The aim is to find, among 8 crystals of space group C2/m that contain oxygen, one with an effective electron mass of 0.29 mₑ ± 0.01 mₑ. Candidates are calculated one by one with rSCAN in VASP. The following table gives the minimum direct gap of every candidate. The values come from earlier calculations.

| candidate | minimum direct gap (eV) |
|---|---|
| AlInO3 | 2.9 |
| GaInO3 | 2.1 |
| Na2AlGaO4 | 5.0 |
| Si3GeO8 | 4.8 |
| Li2AlGaO4 | 5.9 |
| HfSi3O8 | 4.1 |
| ScInO3 | 3.6 |
| AlGaAg2O4 | 1.7 |

Earlier data on crystals of space group C2/m that contain oxygen show a trend. A larger minimum direct gap mostly comes with a larger effective electron mass.

1. We start with GaInO3, which gives 0.21 mₑ.
2. The result falls short of the target. We move to AlInO3, with a larger minimum direct gap of 2.9 eV, and get 0.29 mₑ.

This crystal matches the target. No further candidates are needed.